## Shear modulus of PdPt3Bi8 (R-3) as a function of share of Bi replaced by Sb

The aim is to find the share of Bi replaced by Sb at which PdPt3Bi8 (R-3) has a shear modulus of 38.99 GPa, within 0.80 GPa. The shear modulus is calculated with MACE-MPA-0 in MACE. The available settings are limited to 12.5, 62.5, 87.5 and 100 %.

At 12.5 %, the first run yields 25.79 GPa. With the extreme setting already giving too low a value, only settings in one direction are left to test. Next is 62.5 %, with a result of 34.35 GPa. From a linear estimate through the last two points, the target lies at about 90 %. The run at the nearest available setting, 87.5 %, gives 39.48 GPa. The target value 38.99 GPa is reached within the tolerance, which ends the search.